Sought here is the thickness of a film with (110) faces that gives CdAg (CsCl type) a work function of 4.453 eV within 0.020 eV. The values come from r2SCAN in VASP. Runs are possible only at 4.7, 7, 9.4 and 11.7 Å.

A first calculation at 9.4 Å returns 4.337 eV. One point cannot show which way raises the value, so a second run is made at 7 Å: 4.332 eV. Moving away from the target calls for a reversal: 11.7 Å yields 4.458 eV. The target of 4.453 eV is met within the tolerance, and the search is complete after three runs.